Suppose we need AlBSbAs (R3m) with a mean nearest-neighbour distance of 2.328 Å, within 0.001 Å. Which biaxial strain in the (0001) plane achieves this? Calculations with r2SCAN in VASP will tell. Calculations are available only at the following settings: -0.75, 0, +0.75 and +1.5 %.

We begin at 0 % and obtain 2.331 Å. Physics tells us that stretching a crystal usually moves its atoms apart. With the current value too high, the search moves to -0.75 %, which gives 2.328 Å. This is within the tolerance, so the search ends.